## Searching crystals that contain indium for a target volume per atom

Among 9 crystals that contain indium, we seek one whose volume per atom is 11.27 Å³ within 0.60 Å³, calculating candidates one by one with r2SCAN+rVV10 in the unnamed code.

Known values of mean atomic mass for the candidates are as follows.

```
candidate            mean atomic mass (u)
ZnAlInO4 (Imma)                     38.74
ScInN2 (P3m1)                       46.95
YIn3O6 (R3)                         52.94
Ga2In3As3P2 (R3m)                   77.06
In2FeF4 (I4/mmm)                    51.64
AlInS3 (R3c)                        47.60
Co3InN (Pm-3m)                      61.13
GaIn3Te2Se2 (P3m1)                 103.42
InPd4Sn2Sb (I4/mmm)                112.46
```

The choice is guided by earlier results for crystals that contain indium: in these, a higher mean atomic mass mostly comes with a larger volume per atom.

AlInS3 comes first and gives 19.35 Å³.

Since the result exceeds the target, the next choice is ZnAlInO4, whose mean atomic mass of 38.74 u is lower. It yields 10.97 Å³.

With this result the crystal sought is found, and no further candidates are examined.